For BaCaW2O8 (I-4), at which pressure does the band gap come to 4.51 eV within 0.01 eV? This is settled by r2SCAN calculations in the unnamed code. Only 0, 5, 10 and 15 GPa are on offer as run settings.

At 0 GPa the calculation returns 4.77 eV. As the opening run used the end-most setting and the result was too high, the search can only go one way from here. 5 GPa gave 4.71 eV.

The value moved towards the target without reaching it, so we go further, to 10 GPa, and get 4.62 eV. The last two runs, joined by a straight line, point to roughly 16.1 GPa. Running at 15 GPa, the nearest available, gives 4.51 eV. That meets the target: 15 GPa, with 4.51 eV, after four runs in all.